Sought: the thickness of a hydrogen-capped film with (110) faces that gives SiGe (zinc blende) an ionisation energy of 5.18 eV ± 0.01 eV. Method: HSE06. Program: VASP 6.6.1. All structures had been relaxed with PBE before these calculations. Calculations are available only at 6, 7.9, 9.9 and 11.9 Å.

Run 1: 7.9 Å, result 5.04 eV.

This is too low. The direction of the dependence is not yet known, so a second run is made at 11.9 Å. It gives 4.92 eV.

Since the result moved away from the target, the search turns to the other side, 6 Å, giving 5.18 eV.

This satisfies the tolerance for the target value 5.18 eV, and the search ends after three runs.